My goal was a density of 4.62 g/cm³ for SrF2 (fluorite), within 0.03 g/cm³, by adjusting the pressure. I did the calculations in the unnamed code at the PBEsol level. I can't choose the setting freely. The runs can be done at -2, -1, 0, 0.3, 0.7, 3, 5, 7.5 and 10 GPa and at no other values.

Starting at 0 GPa, I got a value of 4.37 g/cm³. The last result was too low, and since pressure raises the density, 3 GPa was the sensible next setting. That run gave 4.54 g/cm³.

From a linear estimate based on the last two results, the target should lie near 4.41 GPa. I ran the closest available setting, 5 GPa, and got 4.64 g/cm³. Close enough to the target, so I stopped here.